**Searching crystals that contain barium for a given elastic constant C11**

Which of 8 crystals that contain barium has an elastic constant C11 of 137 GPa, within 8 GPa? This is answered by calculating the elastic constant C11 of one candidate at a time, with r2SCAN in the unnamed plane-wave code. Earlier calculations give the mean nearest-neighbour distance for every candidate, as shown in the following table.

| candidate | structure | mean nearest-neighbour distance (Å) |
|---|---|---|
| BaTiO3 | R3m | 2.05 |
| BaGeO3 | cubic perovskite | 2.12 |
| BaS | rock salt | 3.21 |
| BaTiS3 | cubic perovskite | 2.61 |
| BaTiO3 | cubic perovskite | 2.16 |
| BaSiO3 | cubic perovskite | 2.05 |
| BaSrTi2O6 | R3m | 2.06 |
| BaTiSe3 | cubic perovskite | 2.74 |

Within crystals that contain barium, previous results show an opposite trend between the two properties: as the mean nearest-neighbour distance increases, the elastic constant C11 mostly decreases. The next candidate is chosen with this in mind.

The first candidate is BaTiSe3, and its elastic constant C11 comes out as 102 GPa. Too low, so the next choice is BaTiS3, whose mean nearest-neighbour distance is smaller (2.61 Å). The result is 134 GPa. With this result the search is complete. It took two runs in total.